Searching crystals of three elements for a given transverse speed of sound

The task is to find, among 14 crystals of three elements, one with a transverse speed of sound of 3.97 km/s ± 0.10 km/s. The candidates are calculated one after another with r2SCAN in the unnamed code. Known mean atomic masses of the candidates:

| candidate | structure | mean atomic mass (u) |
|---|---|---|
| ZrTiAg | P4/nmm | 82.3 |
| Cu2RuMo | P4/mmm | 81.0 |
| MgGa2O4 | R3m | 32.5 |
| LuPtBi | half-Heusler | 193.0 |
| ZnHg2Te3 | Imm2 | 141.6 |
| TiAl2Cu | P4/mmm | 41.3 |
| Pb3SeS2 | P-3m1 | 127.4 |
| V2NiS4 | C2/m | 41.3 |
| W2MoO9 | Cmmm | 50.6 |
| NbMoN | P3m1 | 67.6 |
| Mg2SnO4 | Imma | 33.0 |
| VWN2 | P-6m2 | 65.7 |
| HfTiB2 | P4/mmm | 62.0 |
| Ta2NbN3 | R32 | 82.8 |

For crystals of three elements, earlier results suggest that a higher mean atomic mass usually comes with a lower transverse speed of sound, so the choice follows that trend.

The first candidate is ZrTiAg. Its transverse speed of sound comes out as 2.44 km/s. Since the value falls short of the target, we turn to a crystal with a lower mean atomic mass, MgGa2O4 (32.5 u). Its result is 4.12 km/s. From a linear estimate, the target corresponds to a mean atomic mass of roughly 36.9 u. We therefore calculate Mg2SnO4, whose mean atomic mass of 33.0 u is nearest to this, and obtain 3.97 km/s. Its result lies within the tolerance, so this is the crystal that was looked for.